We look for the pressure that brings the lattice parameter c of Ga2FeTe4 (P-42m) to 5.660 Å, with a tolerance of 0.020 Å. The calculations use MACE-MPA-0 as implemented in MACE. Runs can be carried out at 0, 1.5, 3 and 6 GPa but not in between or beyond these settings.

We start at 0 GPa, which gives 5.999 Å. So far the value is too high. Since pressure usually shortens the lattice parameters, the next run moves to the side that this points to, with 3 GPa, and gives 5.784 Å. A linear estimate from the last two results puts the target near 4.7 GPa. We therefore run at 6 GPa, the closest available setting, and obtain 5.664 Å. This is close enough to the target of 5.660 Å, within the tolerance, and the search ends after three runs.